Matching a target volume per atom in InN (wurtzite) by varying the biaxial strain in the (0001) plane

The target is a volume per atom of 15.791 Å³ for InN (wurtzite), to within 0.030 Å³. Runs with TPSS in VASP at different values of the biaxial strain in the (0001) plane are used to locate it. The available settings for this search are -1.2, 0, +1.2 and +2.4 %, so the answer has to be taken from these alone.

The first run, at 0 %, gives 16.009 Å³. With the value too high, the choice of the next setting follows from the fact that stretching a crystal usually gives it more volume. Accordingly, −1.2 % is tried next, and it yields 15.783 Å³. The result is close enough to the target of 15.791 Å³, and the search stops after two runs. For reference, interpolation between the runs gives about −1.16 % as the setting for exactly 15.791 Å³.